# Search over thickness of a film with (11-20) faces for a target electron affinity of AlN (wurtzite)

Wanted is the thickness of a film with (11-20) faces at which the electron affinity of AlN (wurtzite) comes to 3.15 eV, give or take 0.01 eV. The answer comes from calculations with PBEsol in CP2K 2026.2. All calculations start from structures relaxed with PBE. Runs are possible only at 6.3, 7.8, 9.4 and 11 Å.

A first calculation at 11 Å yields 3.01 eV. The first run used an end setting. Its result is too low. So the remaining candidates all lie on one side. The run at 9.4 Å comes next. It yields 3.07 eV. The last step went the right way, but not far enough. The next run goes further, to 7.8 Å. It gives 3.15 eV. The result is close enough to the target. No further runs are needed.